### Screening of crystals that contain nitrogen for a target transverse speed of sound

Calculations with PET-OMAD-S in UPET were performed for one candidate at a time, to identify which of 11 crystals that contain nitrogen has a transverse speed of sound of 2.8 km/s within 0.1 km/s. For all candidates, the mean atomic mass is already known and is given in the following table.

| candidate | structure | mean atomic mass (u) |
|---|---|---|
| ScGa4InN6 | Cm | 43.56 |
| Hf3Si3N8 | R-3m | 52.27 |
| Sc2Ga2InN5 | C2/m | 41.42 |
| Al4As2PN | R3m | 37.84 |
| Sc4GaInN6 | C2/m | 37.37 |
| TiSnN2 | Ima2 | 48.65 |
| VRuN | P4/nmm | 55.34 |
| B4PN3 | Cm | 14.53 |
| Ga6AsPN4 | P3m1 | 48.36 |
| Sc2AlInN4 | C2/m | 35.97 |
| TaMoN2 | P4/mmm | 76.23 |

The choice of candidates relied on earlier results for crystals that contain nitrogen, in which the transverse speed of sound is mostly lower where the mean atomic mass is higher.

The search starts with Sc2Ga2InN5, which gives 4.1 km/s. This is above the target, so a crystal with a higher mean atomic mass was chosen next: VRuN, whose mean atomic mass is 55.34 u. It gives 4.1 km/s. To lower the result, a candidate with a higher mean atomic mass was selected: TaMoN2, with 76.23 u. It gives 2.8 km/s. This crystal is the one sought, and the search ends after three runs.